Finding the biaxial strain in the (001) plane that gives SiC (Imm2) a chosen mean nearest-neighbour distance

Let me now determine at which biaxial strain in the (001) plane the mean nearest-neighbour distance of SiC (Imm2) equals 1.764 Å to within 0.002 Å. I calculate it with PBEsol, running SIESTA 5.4.2. Keep in mind that the only settings I am able to compute are -4.5, -3, -1.5 and 0 %.

At 0 % I obtain 1.779 Å. The current result is too high. I use the fact that stretching a crystal usually moves its atoms apart, so -3 % is the natural next step. It gives 1.747 Å.

The linear estimate from the last two runs is about -1.4 %. The nearest setting I can use is -1.5 %, and there I obtain 1.763 Å. That meets the target 1.764 Å within the tolerance, and I stop.

All the runs I went through are set out below in the order in which they were done.

| strain (%) | mean nearest-neighbour distance (Å) |
|---|---|
| 0 | 1.779 |
| -3 | 1.747 |
| -1.5 | 1.763 |